Using MACE with MACE-MPA-0+D3(BJ), candidates from 9 crystals of space group P2/m that contain iodine are calculated one by one until one has a lattice parameter b of 4.3639 Å within 0.0080 Å. Known values of mean atomic mass for the candidates are as follows.

| candidate | mean atomic mass (u) |
|---|---|
| CuSbI4 | 115 |
| InCuI2Br2 | 99 |
| GaCuI4 | 107 |
| CdPbI4 | 138 |
| MnPbI2Cl2 | 98 |
| LiInI2Br2 | 89 |
| InAgI4 | 122 |
| InAgI2Br2 | 106 |
| MgZnI4 | 100 |

For crystals of space group P2/m that contain iodine, a higher mean atomic mass has mostly gone with a larger lattice parameter b in earlier results. The choice is guided by that. For LiInI2Br2, the first candidate, the lattice parameter b is 4.0609 Å. Below target, so the search moves to a higher mean atomic mass: InAgI4 at 122 u gives 4.2015 Å. With the value too low, CdPbI4 is tried next for its higher mean atomic mass of 138 u. Result: 4.3620 Å. This is the crystal that was looked for. It meets 4.3639 Å, and the search needed three runs.